# Tuning the ionisation energy of Sb2Se3 (single layer) by means of the share of Se replaced by Te

Target: an ionisation energy of 5.417 eV for Sb2Se3 (single layer), within 0.020 eV. The setting varied is share of Se replaced by Te, and each run is carried out with HSE06@PBE in GPAW. Structural relaxation was carried out separately, using PBEsol, before the properties were calculated. The permitted settings are fixed at 0, 33.3, 66.7 and 100 %, and no other values can be requested.

A first calculation at 66.7 % returns 5.186 eV. The result falls short of the target. To establish the direction, a further run is made at 100 %, returning 4.996 eV.

A straight line through the last two runs reaches the target at about 26 %. The nearest available setting is 33.3 %, which gives 5.208 eV. The step was not large enough. Going on to 0 % gives 5.419 eV. That is within the tolerance of the target value, and no further runs are needed.

A complete list of the runs, in chronological order, is given below.

| share replaced (%) | ionisation energy (eV) |
|---|---|
| 66.7 | 5.186 |
| 100 | 4.996 |
| 33.3 | 5.208 |
| 0 | 5.419 |